Our task is to find the pressure at which WSeS (R3m) has a band gap of 1.204 eV, within 0.010 eV. We shall do this by running GLLB-SC calculations in GPAW. The crystal structures used here had already been relaxed with PBE+D3(BJ), which is a different method. Only the following settings are available for the runs: 0, 1, 2 and 3 GPa.

Our first calculation is at 0 GPa. The result is 1.293 eV. Our first run sat at one end of the range of settings, and the value it gave was too high. The only way forward is towards the other end, so we try 2 GPa next and obtain 1.124 eV. The last two runs define a straight line, which crosses the target near 1.1 GPa. The closest setting on offer is 1 GPa. It gives 1.201 eV. That is close enough to the target of 1.204 eV, and we can stop.